Screening crystals that contain tantalum for a target bulk modulus

Which of 12 crystals that contain tantalum has a bulk modulus of 281.2 GPa, within 5.0 GPa? The bulk modulus is calculated for one candidate at a time, with PET-MAD-S 1.6 in UPET. For each candidate, earlier calculations provide the mean nearest-neighbour distance. These values are given in the table.

| candidate | structure | mean nearest-neighbour distance (Å) |
|---|---|---|
| TaNbC2 | Fd-3m | 2.230 |
| TaNb | P4/mmm | 2.869 |
| TaNb3VN5 | R3m | 2.152 |
| Ta3Al2C5 | C2/m | 2.150 |
| Ta2Nb3VN6 | P3m1 | 2.194 |
| TaW3 | Cmmm | 2.743 |
| Zr4HfTaNbN7 | Cm | 2.238 |
| TaNb2P3 | Cm | 2.536 |
| TaW3Si8 | C2/m | 2.608 |
| Ta2WCN2 | P3m1 | 2.197 |
| TaNbW2 | C2/m | 2.777 |
| HfTaAlC | P-3m1 | 2.372 |

Among crystals that contain tantalum, a larger mean nearest-neighbour distance mostly goes with a lower bulk modulus. This follows from earlier results and guides the search.

1. First, TaNb2P3 is calculated. The result is 172.8 GPa.
2. This is too low, so the next candidate has a smaller mean nearest-neighbour distance: Ta3Al2C5, with 2.150 Å. It gives 276.6 GPa.

The value fits the target within the tolerance. The search ends after two runs.